The question was which share of B replaced by C gave Ta2B (I4/mcm) a volume per atom of 13.39 Å³, within 0.04 Å³. It was answered with calculations using MACE-MPA-0 in MACE 0.3.16. The workflow allowed runs at 0, 25, 50, 75 and 100 % and at no other settings.

Starting at 0 %, the calculated value was 13.73 Å³. A value that was too high came from the first run, which had used the setting at the end of the range. The search therefore continued with 50 % on the only side left, and this run gave 13.37 Å³. This value was accepted as within the tolerance, which ended the search. Interpolated between the runs, the setting for exactly 13.39 Å³ was about 47.2 %.